### ScInN2 (Pmm2): the share of In replaced by Al required for a given lattice parameter a

It was to be found at which share of In replaced by Al the lattice parameter a of ScInN2 (Pmm2) comes to 3.18 Å, within 0.01 Å. For this, calculations were run with SevenNet-l3i5 in SevenNet 0.13.0. No runs can be made at settings other than 0, 33.3, 66.7 and 100 %.

First, a run at 66.7 % was made, giving 3.10 Å.

Too low a value was obtained, and one run does not show which way to go. A second run at 33.3 % gave 3.18 Å. With this result the target of 3.18 Å is reached within the tolerance, and the search was ended after two runs.